Which of the 13 films with (110) faces reaches an ionisation energy of 4.460 eV, within 0.100 eV? The candidates are calculated in turn with HSE06@PBE, using GPAW 26.7.0. Before the present calculations, all structures were relaxed with PBE.

For each candidate, the band gap has already been calculated. These values are collected in the following table.

| candidate | crystal structure | film | band gap (eV) |
|---|---|---|---|
| AgIO4(110) | I-42m | 7.4 Å | 2.163 |
| Al2Ga2PN3(110) | Fmm2 | 9.5 Å | 1.701 |
| Ga2O3(110) | C2/m | 9.0 Å | 3.444 |
| BN(110) | zinc blende | 7.7 Å | 3.935 |
| BaPbCl4(110) | – | 10 Å, Pb at the surface | 4.813 |
| AlAs(110) | zinc blende | 10.1 Å | 1.439 |
| K3GaP2(110) | C2/c | 21.8 Å | 1.755 |
| CsTlBrCl(110) | P4mm | 13.7 Å | 4.093 |
| SnC(110) | zinc blende | 9.0 Å, H-capped | 2.479 |
| Pb2SeS(110) | P4/mmm | 12.2 Å | 1.613 |
| BaSe(110) | rock salt | 18.9 Å | 2.471 |
| SnO2(110) | I-42d | 8.3 Å | 3.122 |
| CaSeO3(110) | Pnma | 7.8 Å | 5.573 |

The choice is guided by earlier results for films with (110) faces, which show that those with a larger band gap mostly have a higher ionisation energy. Starting with K3GaP2(110), the ionisation energy is found to be 3.976 eV. Since the value lies below the target, BaSe(110) follows, with its larger band gap of 2.471 eV. It yields 4.497 eV. Since this is within the tolerance, this crystal is the one that was looked for.